Target: a minimum direct gap of 1.505 eV for WTeS (R3m), within 0.010 eV. To get there, the biaxial strain in the (0001) plane is changed and each run is calculated in VASP 6.6.1 with r2SCAN+rVV10. Runs can be done only at -0.5, 0, +0.5 and +1 %.

Starting at 0 %, the calculation gives 1.627 eV.

Since the value is too high and the trend is unknown, a test run follows at +1 %: 1.505 eV.

Close enough to 1.505 eV. Stopped after two runs.